Using SOGGA in VASP, we search for the share of Si replaced by W that gives SiO2 (rutile) a lattice parameter a of 4.19 Å, within a tolerance of 0.04 Å. Keep in mind that the runs are limited to 0, 25, 50, 75 and 100 %.

The first run, at 50 %, gives 4.32 Å.

The value is too high, and one run alone does not show the direction, so we add a run at 0 %. Result: 4.19 Å.

That meets the target, so we stop after two runs.